The mean nearest-neighbour distance of Ni2Pt2SiGe3 (Pm) should come to 2.3727 Å, within 0.0009 Å. I search over the biaxial strain in the (001) plane, with PBEsol in VASP. Only -2, -1, 0, +1 and +2 % can be computed, so I stay with those.

At 0 % the result is 2.3639 Å.

Current result: too low. Because stretching a crystal usually moves its atoms apart, the next setting is +2 %. It gives 2.3731 Å. That is within the tolerance, so I stop here.